### Strain along [001] under uniaxial stress as a means of setting the volume per atom of SiO2 (rutile)

Calculations with non-SCC DFTB, run in DFTB+, are used to locate the strain along [001] under uniaxial stress at which the volume per atom of SiO2 (rutile) comes to 7.56 Å³, with a tolerance of 0.01 Å³. Calculations are available at 0, +1.5, +3 and +4.5 % and at no other settings.

We begin at +1.5 %, where the calculation yields 7.54 Å³. With the current result too low, the next step follows from the fact that stretching a crystal usually gives it more volume. That step is +4.5 %, and its value is 7.65 Å³. The target lies between the results at +1.5 % and +4.5 %, so the next run is at +3 %, between the two. It gives 7.59 Å³. No available setting meets the target of 7.56 Å³ within the tolerance. It lies between the results for +1.5 % and +3 %, which are neighbours, and the nearer one is +1.5 %, giving 7.54 Å³. Joining the two results by a straight line gives about +2.1 %.